## Search for a wanted density among crystals that contain lithium

Out of 16 crystals that contain lithium, one with a density of 2.445 g/cm³ is wanted, within 0.200 g/cm³. The density of each candidate is calculated separately, with MACE-MPA-0 in MACE 0.3.16. The table below lists the mean atomic mass of each candidate, which is already known.

```
candidate   structure  mean atomic mass (u)
NaLi7O4         P-43m                 11.30
Li2TiCoO4        C2/m                 23.08
LiF         rock salt                 12.97
Li4Mg4As3P      P-43m                 31.73
LiPb2BiO6          R3                 72.63
RbLiTe2      P6_3/mmc                 86.90
LiTi2Te4       spinel                 87.58
Na3Li3Sb2        P3m1                 41.66
RbLi2I3          Immm                 80.01
CaLiNbSnO6      F-43m                 35.46
LiZn2Ag       Heusler                 61.39
LiAlAg2       Heusler                 62.42
LiBiTeO6         Imma                 48.83
Li2Zn2AsP       P-4m2                 41.76
Li7MnAs4        P-42m                 33.60
LiHf2InO6          R3                 57.47
```

Since earlier results for crystals that contain lithium mostly pair a higher mean atomic mass with a higher density, the mean atomic mass of each candidate serves as a guide to its density.

First, Li2TiCoO4 is calculated, giving 4.076 g/cm³. Since the value is too high, the next choice is NaLi7O4, with a lower mean atomic mass of 11.30 u. The result is 2.045 g/cm³. A linear estimate puts the target at a mean atomic mass of about 13.62 u. Of the remaining crystals, LiF comes closest with 12.97 u, and its calculation gives 2.500 g/cm³. With this result, the search for a crystal near 2.445 g/cm³ is complete.